Search among crystals that contain tin for a target density of states near the Fermi level

The target is a density of states near the Fermi level of 0.60 states/eV per atom, within 0.02 states/eV per atom. The candidates are 8 crystals that contain tin. Each run uses PBEsol in SIESTA on one candidate. The table shows the volume per atom for each candidate. These values were obtained in earlier calculations.

| candidate | volume per atom (Å³) |
|---|---|
| Ge7Sn3 (R3m) | 26.907 |
| Ag3Pd3Sn2 (R3m) | 16.924 |
| NiSn (NiAs type) | 16.961 |
| Co3Ag3Sn2 (Pmm2) | 15.447 |
| Cd2SnTeSe2 (Imm2) | 25.360 |
| SnSb3 (R-3m) | 29.252 |
| CsSn4As3 (P4/mmm) | 32.153 |
| Ge2Sn3 (R-3m) | 30.715 |

The choice of candidates is guided by earlier results. For crystals that contain tin, those with a larger volume per atom mostly have a lower density of states near the Fermi level.

The first candidate is Co3Ag3Sn2. Its density of states near the Fermi level comes out as 1.15 states/eV per atom.

This result is too high. A crystal with a larger volume per atom is therefore next. This is Ge7Sn3, with a volume per atom of 26.907 Å³. It gives 0.10 states/eV per atom.

This is below the target. The next crystal is Ag3Pd3Sn2, whose volume per atom of 16.924 Å³ is smaller. It gives 0.33 states/eV per atom.

The volume per atom of the wanted crystal is expected between 15.447 Å³ and 16.924 Å³. This follows from the results so far and the rule used in the search. No untried candidate falls between these values. The search closes after three runs. The nearest result is that of Ag3Pd3Sn2, at 0.33 states/eV per atom.